# Which of the crystals of space group Imm2 has the wanted bulk modulus

Among 15 crystals of space group Imm2, which has a bulk modulus of 165.8 GPa? We accept a deviation of 7.0 GPa. The bulk modulus comes from PET-MAD-S 1.6 calculations in UPET 0.3.1, one candidate at a time.

The table below shows the volume per atom of each candidate, as found in earlier calculations.

```
candidate,volume per atom (Å³)
GaIn2BiSb2,34.0
Al3P2N,16.5
Al2Ga3As3N2,17.4
Al3In2Sb5,31.6
SrAl2Ga2,21.4
TaNb5P6,15.9
Ti2Mo2CN,12.4
In3SbAsP,29.5
Ga3AsP2,21.1
Hf3TaWC5,11.6
BaSrBi,42.0
Mg4CdSe4S,26.1
Ga2In3P5,23.4
Al5Sb2As3,25.4
GaIn2As2N,21.7
```

In crystals of space group Imm2, a larger volume per atom tends to come with a lower bulk modulus. Earlier results show this, and it steers the next pick.

1. The first candidate is BaSrBi. Its bulk modulus comes out as 24.4 GPa.
2. This lies below the target. We move to a smaller volume per atom and pick Al5Sb2As3 (25.4 Å³). It gives 59.6 GPa.
3. The result falls short of the target, so a smaller volume per atom is needed. Ti2Mo2CN has 12.4 Å³ and gives 213.3 GPa.
4. A linear estimate from the last two points gives a volume per atom of about 16.4 Å³. Of those left, Al3P2N comes nearest, with 16.5 Å³. It gives 110.2 GPa.
5. Assuming a straight line through the last two results, the target lies at a volume per atom of about 14.3 Å³. We pick TaNb5P6, whose volume per atom of 15.9 Å³ is closest, and get 169.6 GPa.

This is the crystal we looked for.